**Which of the crystals that contain silicon has the wanted minimum direct gap**

Which of 9 crystals that contain silicon has a minimum direct gap of 5.969 eV, within 0.200 eV? The minimum direct gap is calculated for one candidate at a time with LAK in VASP 6.6.1. The calculations start from structures relaxed with another method, PBEsol. For each candidate, the mean atomic mass is known in advance, as listed below.

```
candidate  structure  mean atomic mass (u)
Si3Ge5           R3m                  55.9
SiO2          Pna2_1                  20.0
Si2Ge             Cm                  42.9
SiO2          P6_222                  20.0
TiSiO4         F-43m                  23.3
MgZnSi2N4       P2_1                  25.2
Si7PbC8         P3m1                  31.2
Y2HfSiO7          Cm                  45.1
TiSiO4          Imm2                  23.3
```

Among crystals that contain silicon, a higher mean atomic mass has in earlier results mostly gone together with a smaller minimum direct gap. The search draws on this tendency.

The search starts with Si2Ge. The result is 1.083 eV.

Since the value is too low, the next candidate should have a lower mean atomic mass. For SiO2 (P6_222) (20.0 u), the result is 6.136 eV.

This meets the target of 5.969 eV within the tolerance. The crystal sought has been found after two runs.